### Which of the crystals of space group P-4m2 has the wanted minimum direct gap?

Using PBE in VASP 6.6.1, we calculate the minimum direct gap of 11 crystals of space group P-4m2 one at a time until one comes to 1.124 eV, within 0.060 eV.

Earlier calculations provide the volume per atom of every candidate. We collect them in the following table.

<table>
<tr><th>candidate</th><th>volume per atom (Å³)</th></tr>
<tr><td>Ca2PbP2</td><td>26.9</td></tr>
<tr><td>ZrGeO4</td><td>11.0</td></tr>
<tr><td>YGaN2</td><td>15.0</td></tr>
<tr><td>YNbO4</td><td>11.7</td></tr>
<tr><td>TiSnO4</td><td>11.0</td></tr>
<tr><td>Zr2TiSiO8</td><td>10.7</td></tr>
<tr><td>LuMgAlC2</td><td>15.1</td></tr>
<tr><td>ZrSnO4</td><td>11.8</td></tr>
<tr><td>TiSiC2</td><td>11.9</td></tr>
<tr><td>B4Sb3As</td><td>17.3</td></tr>
<tr><td>HfSnO4</td><td>11.6</td></tr>
</table>

Earlier results for crystals of space group P-4m2 show that those with a larger volume per atom mostly have a smaller minimum direct gap, and we use this to guide the choice.

Starting with TiSnO4, we get 2.395 eV.

The value is too high. B4Sb3As has a larger volume per atom, namely 17.3 Å³, so it comes next, giving 0.680 eV.

From the last two results, a straight line reaches the target at a volume per atom of about 15.7 Å³. We take LuMgAlC2 (15.1 Å³), the nearest remaining candidate, and get 1.107 eV.

At 1.107 eV, the value for LuMgAlC2 meets the target of 1.124 eV, and we stop after three runs.